Searching among crystals that contain aluminium for a particular longitudinal speed of sound

My aim was a crystal with a longitudinal speed of sound of 6.8 km/s, within 0.1 km/s, chosen from 11 crystals that contain aluminium. I calculated each candidate's longitudinal speed of sound in turn with SevenNet-0 in SevenNet 0.13.0. The table gives the mean atomic mass of each candidate, which I knew beforehand:

\begin{tabular}{lr}
\hline
candidate & mean atomic mass (u) \\
\hline
Sc3Al2N5 (C2/m) & 26 \\
Al2Co (CdI2 type) & 38 \\
Al6SbAs4P (Cm) & 51 \\
AlInO3 (R-3c) & 38 \\
AlCuPd2 (Pmmm) & 76 \\
LaScAl4 (F-43m) & 49 \\
AlGaCdS4 (I-4) & 48 \\
LuAl3O6 (R3) & 35 \\
Sc2AlGaSiO8 (Cm) & 26 \\
Ti2Al5CoCuIr (Pm) & 55 \\
AlWN2 (P3m1) & 60 \\
\hline
\end{tabular}

Earlier results offer a useful hint for crystals that contain aluminium. Those with a higher mean atomic mass mostly have a lower longitudinal speed of sound, so I chose with that in mind.

1. I started with Ti2Al5CoCuIr, which gives 5.4 km/s.
2. The result is below the target, so I picked Al2Co, whose mean atomic mass is lower at 38 u. It gives 6.8 km/s.

With this, the search is over: this crystal is the one I was after.